Search of crystals that contain nitrogen for a specified value of band gap

From a set of 10 crystals that contain nitrogen, a crystal with a band gap of 2.8 eV is sought, with a tolerance of 0.1 eV. The band gap is computed for one candidate at a time using evGW0@PBEsol in VASP 6.6.1. The crystal structures used in these calculations had previously been relaxed with r2SCAN.

The following table lists the candidates and their known mean atomic mass.

| candidate | structure | mean atomic mass (u) |
|---|---|---|
| HfZnGa2N4 | I-42m | 54.9 |
| Si2GeSn3N8 | Cm | 42.6 |
| Sc2GaInN4 | Cm | 41.3 |
| ScAl3N4 | P3m1 | 22.7 |
| GaAl3N4 | P-43m | 25.8 |
| GaAl3N4 | P3m1 | 25.8 |
| ZnGa2GeN4 | I-42m | 41.7 |
| Sc2AlInN4 | Cm | 36.0 |
| AlGaIn2N4 | R3m | 47.8 |
| CuBC4N4 | P-43m | 17.8 |

Previous calculations on crystals that contain nitrogen show a tendency for the band gap to be smaller when the mean atomic mass is higher. This tendency informs the choice of the next candidate. CuBC4N4 is taken as the first candidate. The calculated band gap is 5.8 eV. As the result is too high, a candidate with a higher mean atomic mass is taken next. For ZnGa2GeN4 (41.7 u), the calculation gives 3.1 eV. A straight line through the last two results places the target at a mean atomic mass of about 44.4 u. Of the remaining candidates, Si2GeSn3N8 comes closest, at 42.6 u, and gives 2.1 eV. No candidate remains to be evaluated within the expected interval. The results obtained and the selection rule place the mean atomic mass of the wanted crystal between 41.7 u and 42.6 u, and no untried candidate lies there. The nearest value found was 3.1 eV, for ZnGa2GeN4.